Search over strain along [1-100] under uniaxial stress for a target minimum direct gap of AlAs (wurtzite)

The strain along [1-100] under uniaxial stress is sought at which the minimum direct gap of AlAs (wurtzite) comes to 2.517 eV, to within 0.009 eV. Runs use G0W0@PBEsol with VASP. The geometries were relaxed with LDA prior to these calculations. The answer is limited to the computed settings, which are -0.75, 0, +0.75 and +1.5 %.

At 0 %, the starting point, the result is 2.601 eV. This is too high, and one run does not show which way to go, so a second run is made at +0.75 %. It gives 2.522 eV. This value is close enough to 2.517 eV, so no further runs are needed. Total: two runs.